# Candidate search for a specified minimum direct gap among crystals of four elements

Among 8 crystals of four elements, a crystal with a minimum direct gap of 5.670 eV, within 0.100 eV, was sought. Candidates were calculated one after another using r2SCAN0 in the unnamed plane-wave code. Before these calculations, the structures had been relaxed with PBE. The candidates and their known mean atomic mass were as follows.

```
candidate           mean atomic mass (u)
AlInSbP (R3m)                       73.6
ZnCdTeSe (R3m)                      96.1
Ba4MgZr5O15 (Cmmm)                  50.8
TiSiN2O (P2_1)                      24.0
ZrSiN2O (P2_1)                      32.7
ZnPbTeSe (R3m)                     119.8
HfSiN2O (P2_1)                      50.1
Sc2P3H3O9 (P6_3/m)                  19.4
```

For crystals of four elements, earlier results indicated that minimum direct gap mostly fell as mean atomic mass rose, with a higher mean atomic mass giving a smaller minimum direct gap. Candidates were chosen accordingly. Starting with ZnCdTeSe, the result was 2.408 eV. To bring the value up toward the target, HfSiN2O was taken next for its lower mean atomic mass of 50.1 u. The result was 5.917 eV. The last two results, joined by a straight line, suggested a mean atomic mass of about 53.3 u. The next run was therefore for Ba4MgZr5O15, at 50.8 u, and gave 5.687 eV. Its result lay close enough to the target of 5.670 eV, so this was the crystal that was looked for.